At what shear strain between [001] and [110] is the mean nearest-neighbour distance of NaZn2Al2 (I4/mmm) 2.696 Å, to within 0.001 Å? We find out with PET-OMAD-S calculations in UPET. Runs are possible only at 0, +1.2, +2.4 and +3.6 %.

At 0 %, the first result is 2.701 Å.

The first run uses the setting at one end of the range and gives a value that is too high. Only settings on one side remain, so +1.2 % comes next. It gives 2.696 Å. This meets the target of 2.696 Å within the tolerance, and the search stops.